## Solving for biaxial strain in the (100) plane: the volume per atom of CaTiSiO5 (C2/c)

The task: find the biaxial strain in the (100) plane at which CaTiSiO5 (C2/c) has a volume per atom of 11.8 Å³, to within 0.1 Å³. We compute with PBEsol in GPAW 26.7.0. Runs are possible at 0, +1.5, +3 and +4.5 %, and at no other setting.

We begin with 0 %. The result is 11.5 Å³. We know that stretching a crystal usually gives it more volume. With the current value too low, this points to +3 %, which yields 12.1 Å³. The linear estimate from the last two runs points to about +1.5 %. We run at +1.5 %, the closest available setting, and obtain 11.8 Å³. That is close enough to the target 11.8 Å³, and the search ends. It takes three runs in total.